Of 14 crystals that contain tantalum, which reaches a Young's modulus of 225.0 GPa, within 10.0 GPa? Calculations with PBEsol in the unnamed plane-wave code answer this, one candidate at a time. Values of the volume per atom, taken from earlier calculations, are listed for all candidates.

```
candidate         volume per atom (Å³)
TaWMo2 (P2/m)                    15.91
TaW (Cmmm)                       16.50
HfTaWC3 (Imm2)                   11.02
TaWSiC (Pmm2)                    13.36
TaNbMoP3 (P-6)                   15.04
TaSi2 (P6_422)                   14.30
MgHfTa2O8 (P2)                   11.51
TaNb2CN2 (P3m1)                  10.84
ZrTaGe2 (R-3m)                   18.59
TiTaCo6 (P-6m2)                  11.31
Ta2NbW5 (I4/mmm)                 16.28
Y2TaNbO8 (P1)                    11.73
HfTaVC3 (Imm2)                   10.68
Ta8Pt (I4/mmm)                   17.27
```

For crystals that contain tantalum, earlier results link a larger volume per atom to a lower Young's modulus in most cases. The choice follows this rule. First candidate: HfTaVC3. Its Young's modulus comes out as 508.0 GPa. The value lies above the target, so Ta8Pt is chosen for its larger volume per atom, 17.27 Å³. It yields 219.7 GPa. The result is within the tolerance. This crystal is the one sought, found after two runs.